Screening of crystals of space group Imm2 for a target mean nearest-neighbour distance

LDA calculations in CP2K are used to identify, among 9 crystals of space group Imm2, a crystal whose mean nearest-neighbour distance equals 2.589 Å within 0.020 Å. One candidate is calculated at a time. The following table gives the mean atomic mass of each candidate, which is known in advance.

```
candidate   mean atomic mass (u)
Al5SbAs2P2                    47
Hg5TeSeS3                    131
Ga5SbAs2P2                    68
Bi3N5                         87
AlGa2As2P                     58
AlB3As2N2                     30
B5SbAs2P2                     39
ScPb2SbO6                     68
GaInBN3                       40
```

For crystals of space group Imm2, it is known from earlier results that the mean nearest-neighbour distance is mostly larger where the mean atomic mass is higher. This relation is applied when candidates are chosen. Calculation of the first candidate, Ga5SbAs2P2, gives 2.417 Å. The result lies below the target, and the next candidate is therefore Bi3N5, whose mean atomic mass is higher at 87 u. A value of 2.200 Å is obtained. Against the rule of thumb, Bi3N5 gives a value further from the target. The mean atomic mass is therefore not the only relevant factor, and further candidates are examined. A higher mean atomic mass is sought next because the value is too low, and Hg5TeSeS3, with a mean atomic mass of 131 u, gives 2.582 Å. This crystal is therefore the one sought, and the search was ended after three runs.